Among 12 films with (0001) faces, we looked for one with a surface energy of 1.0 J/m², within 0.1 J/m². The surface energy was calculated with PET-OMat-S in UPET, candidate by candidate.

Each candidate had a mean nearest-neighbour distance from previous calculations. These values are listed below.

| candidate | crystal structure | film | mean nearest-neighbour distance (Å) |
|---|---|---|---|
| Pt2Rh(0001) | CdI2 type | 20.4 Å | 2.7357 |
| Cu3Sn(0001) | P6_3/mmc | 8.6 Å | 2.6307 |
| In(0001) | R-3m | 14.2 Å | 3.3482 |
| CoNi2(0001) | CdI2 type | 18.0 Å | 2.4607 |
| NbSi2(0001) | P6_422 | 11.0 Å | 2.5699 |
| Pt2Bi3Sb(0001) | R-3 | 4.0 Å | 2.8896 |
| Cu3AuO2(0001) | R-3m | 8.7 Å | 1.9032 |
| Rb3Bi(0001) | P6_3/mmc | 17.4 Å | 3.8307 |
| Mn3Ir(0001) | P6_3/mmc | 6.1 Å | 2.5292 |
| Pt2Sn3(0001) | P6_3/mmc | 19.5 Å | 2.7492 |
| VSi2(0001) | P6_222 | 10.5 Å | 2.4699 |
| MgCd3(0001) | P6_3/mmc | 5.1 Å | 3.0872 |

The choice followed earlier results for films with (0001) faces. In these, the surface energy was mostly lower where the mean nearest-neighbour distance was larger. The search began with NbSi2(0001), which gave 1.9 J/m². Above the target. A crystal with a larger mean nearest-neighbour distance was needed. We took Pt2Bi3Sb(0001) (2.8896 Å), which gave 0.3 J/m². A linear estimate placed the target at a mean nearest-neighbour distance of about 2.7497 Å. Among the remaining crystals, Pt2Sn3(0001) was closest at 2.7492 Å. It came out at 0.7 J/m². Fitting a straight line to the last two results gave a mean nearest-neighbour distance of about 2.6439 Å. The next run was on Cu3Sn(0001), with 2.6307 Å. The value was 1.0 J/m². That result lay within the tolerance. This was the crystal looked for, found after four runs.